This search looks for the share of Zr replaced by Hf that brings the mean nearest-neighbour distance of ZrSe2 (Pca2_1) to 2.6192 Å, with a tolerance of 0.0010 Å, using WC calculations run in SIESTA. We were able to run the calculations at 0, 25, 50, 75 and 100 %, and at no other settings.

At 25 %, the starting point, the result is 2.6333 Å. Because the value lies above the target and the direction is not yet known, we add a run at 75 %. It yields 2.6235 Å. A straight line through the last two runs reaches the target at about 97 %. The nearest available setting is 100 %, which gives 2.6186 Å. The search is therefore complete after three runs.